This search seeks the pressure at which the volume per atom of AlGaAsP (Pmc2_1) equals 22.04 Å³ within 0.03 Å³, computed with GFN1-xTB in tblite 0.8.0. The accessible settings are restricted to 0, 0.5, 1, 1.5 and 2 GPa.

A first calculation at 0 GPa yields 22.23 Å³.

Because pressure lowers the volume per atom, a value that is too high points to 0.5 GPa. It gives 22.06 Å³. This is within tolerance of the target, and no further runs are needed.